## Search over biaxial strain in the (10-10) plane for a chosen volume per atom in Ti (P6/mmm)

The volume per atom of Ti (P6/mmm) is to be brought to 17.71 Å³, within 0.03 Å³, by adjusting the biaxial strain in the (10-10) plane. Each setting is calculated with r2SCAN using the unnamed plane-wave code. Calculations are available only at the following settings: 0, +1, +2 and +3 %.

At 0 %, the first run yields 17.01 Å³. As the result to date is too low, and because stretching a crystal usually gives it more volume, the search moves to +2 %. This gives 17.48 Å³. A linear estimate based on the last two runs gives about +3.0 %. Taking the nearest available setting, +3 %, the result is 17.71 Å³. The result agrees with the target of 17.71 Å³ within the tolerance, so the search stops here.

For reference, the runs described above are tabulated here in the order in which they were performed.

\begin{tabular}{lr}
\hline
strain (\%) & volume per atom (Å³) \\
\hline
0 & 17.01 \\
2 & 17.48 \\
3 & 17.71 \\
\hline
\end{tabular}